At which biaxial strain in the (0001) plane does the density of GaAlSb2 (R3m) reach 5.076 g/cm³, within 0.010 g/cm³? PET-OMAD-S+D3(BJ) calculations in UPET answer this. The set of possible settings consists of -3, -2, -1 and 0 % and nothing in between.

The first run, at -2 %, gives 5.218 g/cm³. We know that stretching a crystal usually lowers its density. With the current value too high, this points to 0 %, which yields 5.071 g/cm³. With this run the target 5.076 g/cm³ is met within the tolerance. The search is complete after two runs.